The volume per atom of Ba2HfPbO6 (P4/mmm) should reach 15.969 Å³, within 0.020 Å³. The strain along [100] under uniaxial stress needed for this is found from PBE calculations in Quantum ESPRESSO 7.5. Calculations are available only at the following settings: 0, +1.5, +3 and +4.5 %.

The search begins at 0 %, with a result of 15.562 Å³. It is known that stretching a crystal usually gives it more volume. As the value is too low, the search moves to +1.5 % and obtains 15.695 Å³. By a linear estimate, the target lies at about +4.6 %. The next run uses the nearest available setting, +4.5 %, and gives 15.968 Å³. The target of 15.969 Å³ is thus met within the tolerance, and the search stops here.